Our target is a surface energy of 1.79 J/m², within 0.02 J/m², among 9 films that contain zirconium. The surface energy is calculated one crystal at a time with PBE in CP2K.

From earlier calculations we already know the mean nearest-neighbour distance of each candidate:

| candidate | crystal structure | film | mean nearest-neighbour distance (Å) |
|---|---|---|---|
| ZrSi(001) | Cmcm | 13.2 Å | 2.583 |
| ScZr2C3(001) | I4/mmm | 13.8 Å | 2.308 |
| Zr2HfCN2(010) | Immm | 9.2 Å | 2.205 |
| ZrTi2(10-10) | P6/mmm | 12.1 Å | 2.763 |
| ZrHfSi2(010) | P2_1/m | 7.6 Å | 2.550 |
| ZrHfC2(110) | P4/mmm | 7.0 Å | 2.269 |
| Zr3CN2(001) | I4/mmm | 20.8 Å | 2.279 |
| ZrNiSi2(100) | Pmn2_1 | 3.8 Å | 2.429 |
| ZrHfO4(001) | P2_1/c | 8.0 Å | 2.018 |

We can use a trend from earlier results. For films that contain zirconium, the surface energy is mostly higher where the mean nearest-neighbour distance is larger. Starting with ZrNiSi2(100), we get 1.49 J/m². Too low, so we move to a larger mean nearest-neighbour distance and try ZrTi2(10-10) (2.763 Å), which gives 2.01 J/m². The last two results, joined by a straight line, suggest a mean nearest-neighbour distance of about 2.622 Å. Nearest among the rest is ZrSi(001) with 2.583 Å, and it comes out at 1.80 J/m². That is within the tolerance, so the search is over.